The lattice parameter a of ZnAlGaS4 (I-4) depends on the pressure. We look for the setting that gives 5.27 Å, within 0.01 Å. Each run uses r2SCAN in GPAW. We restrict the search to the settings we can compute, which are 0, 0.5, 1 and 2 GPa.

We start at 0 GPa. The result is 5.30 Å. Our current result is too high. Because pressure usually shortens the lattice parameters, we choose 1 GPa next. That run gives 5.27 Å. This is close enough. We end the search here.